In this protocol the minimum direct gap of 13 crystals of three elements is calculated one crystal after the other with AM05 in Quantum ESPRESSO until one of them reaches 3.6 eV within 0.2 eV. As a preliminary step, the crystal structures had been relaxed with LDA, and these structures were then used unchanged. The following table lists the mean atomic mass of each candidate, which is already known.

```
candidate,structure,mean atomic mass (u)
Lu2MgO4,I4/mmm,62.61
HfSi2O6,C222,36.74
Zn5HgS6,P3m1,59.99
MgMoN2,P6_3/mmc,37.07
Si2SnO6,C2,30.10
Zn5HgSe6,P3m1,83.44
B6Sb5As,P3m1,62.38
AgInTe2,I-42d,119.47
MgZnO2,R-3m,30.42
NaIO4,I4_1/a,35.65
Si2GeO6,C222,24.98
B6Sb5P,P3m1,58.72
Na3PS4,P-42_1c,28.52
```

Among crystals of three elements, a higher mean atomic mass has in earlier results mostly gone together with a smaller minimum direct gap. The search uses this to decide which candidate to try.

1. The calculation for MgZnO2, the first candidate, yields 3.1 eV.
2. The result is below the target, so we continue with Si2GeO6, a candidate with a lower mean atomic mass (24.98 u), and obtain 4.9 eV.
3. Because the last result is too high, we move to Si2SnO6, whose mean atomic mass of 30.10 u is higher. The calculation yields 3.7 eV.

The crystal therefore matches the target within the tolerance and is the one the search was looking for.